**Finding the biaxial strain in the (100) plane that gives NbV2WO8 (Cmm2) a chosen strain normal to the plane**

In this part I wanted to find out at which biaxial strain in the (100) plane the strain normal to the plane of NbV2WO8 (Cmm2) reaches 0.63 %, within 0.10 %. To answer this I ran calculations with PBEsol in VASP. Only -2.4, -1.2, +1.2 and +2.4 % could be used as settings in my runs.

For a starting point I chose +1.2 %. This gave −0.57 %. The value so far was too low. Since a crystal that is stretched in a plane usually gets thinner across it, I moved to −2.4 %, which gave 1.12 %. Using the last two runs for a linear estimate, I expected the target at roughly −1.4 %. At −1.2 %, the closest setting I had, the result was 0.56 %. The result is within the tolerance, which ended the search after three runs.